Which of 17 films with (111) faces has a surface energy of 0.72 J/m², within 0.09 J/m²? The surface energy is calculated with MACE-MPA-0 in MACE, one candidate at a time. For each candidate, the mean nearest-neighbour distance is already known from earlier calculations and is given below.

```
candidate,crystal structure,film,mean nearest-neighbour distance (Å)
Mn(111),fcc,18.2 Å,2.50
Ti2Ni(111),antifluorite,13.5 Å,2.50
K(111),bcc,16.6 Å,4.57
Ru(111),fcc,8.7 Å,2.61
Ag2O(111),Pn-3m,11.1 Å,2.10
Cd3Ni(111),Cu3Au type,4.7 Å,2.72
Cu(111),fcc,8.4 Å,2.56
TiNi3(111),Cu3Au type,6.2 Å,2.55
PdPt3(111),Cu3Au type,9.1 Å,2.79
Mo(111),bcc,5.4 Å,2.55
Cs2SnI6(111),Fm-3m,13.9 Å,3.20
Pd(111),fcc,13.4 Å,2.80
La3Ga(111),Cu3Au type,14.3 Å,3.28
Al3Ir(111),Cu3Au type,11.1 Å,2.69
IrSn2(111),fluorite,3.7 Å,2.77
Mg3Cd(111),Cu3Au type,5.1 Å,3.15
PtSn2(111),fluorite,14.9 Å,2.81
```

Since earlier results for films with (111) faces show that those with a larger mean nearest-neighbour distance mostly have a lower surface energy, the mean nearest-neighbour distance of each candidate offered a guide to where its surface energy would lie.

The first result is that of Al3Ir(111): 0.88 J/m². The result is too high. Turning to a larger mean nearest-neighbour distance, the next candidate is PdPt3(111) (2.79 Å), which gives 1.62 J/m². The result for PdPt3(111) moved away from the target, against the rule of thumb, so the mean nearest-neighbour distance is not all that counts. The search continues. With the value too high, a candidate with a larger mean nearest-neighbour distance follows. La3Ga(111), whose mean nearest-neighbour distance is 3.28 Å, gives 0.70 J/m². With this, the search has found the crystal it was looking for after three runs.